## Screening crystals of space group Immm for a target net spin moment per atom outside the frozen 4f shells

The search covers 10 crystals of space group Immm. Sought: a net spin moment per atom outside the frozen 4f shells of 0.8 μB within 0.1 μB, calculated with PBE in VASP 6.6.1, one candidate per run. Candidates and their volume per atom from prior calculations:

```
candidate     volume per atom (Å³)
Tm3Ga4Co4                     16.6
Er3Zn10Co                     17.3
LaDyNi10                      13.8
ErZr2V3Si6                    16.1
ErFe10Mo2                     13.2
Dy2TmNi4Si4                   15.9
HoFe10Re2                     13.1
Tb3Mn3Sn8                     24.0
NdTi2Co10                     12.9
Dy12Mn2Co3Pb                  24.6
```

Guide for the search: in crystals of space group Immm, earlier results pair a larger volume per atom mostly with a smaller net spin moment per atom outside the frozen 4f shells. First run on Dy2TmNi4Si4: 0.0 μB. A smaller volume per atom should raise the result. Candidate NdTi2Co10 (12.9 Å³) gives 0.8 μB. This crystal meets the target within tolerance, found after two runs. End of search.